Setting the lattice parameter a of Ti (hcp) by way of the pressure

The aim is to find the pressure at which Ti (hcp) has a lattice parameter a of 2.8234 Å, to within 0.0060 Å. The runs use PET-MAD-S 1.6 in UPET 0.3.1. Only a fixed set of settings can be run here: 0, 3, 6, 9 and 12 GPa.

The first run, at 9 GPa, gives 2.8467 Å.

The value so far is too high. Since pressure usually shortens the lattice parameters, the next setting to try is 12 GPa. It gives 2.8220 Å.

That is within the tolerance, so the search stops here.